**H3CF (P2_1/c): finding the pressure that gives the wanted density**

This report tracks a search: we vary the pressure for H3CF (P2_1/c) until its density reaches 1.40 g/cm³ within 0.01 g/cm³, calculating with HSE06+D3 in VASP. We restrict the search to 0, 0.5, 1 and 1.5 GPa, since the setup allows runs at these settings only.

We start at 0 GPa and get 1.24 g/cm³. The current value is too low, and pressure raises the density. The next run therefore uses 0.5 GPa and returns 1.31 g/cm³. The last two runs define a straight line that meets the target at roughly 1.14 GPa. We take 1 GPa, the nearest available setting, and obtain 1.36 g/cm³. By a linear estimate, the target lies at about 1.40 GPa. The run at 1.5 GPa, the nearest available setting, gives 1.40 g/cm³. This falls within the tolerance, which completes the search in four runs.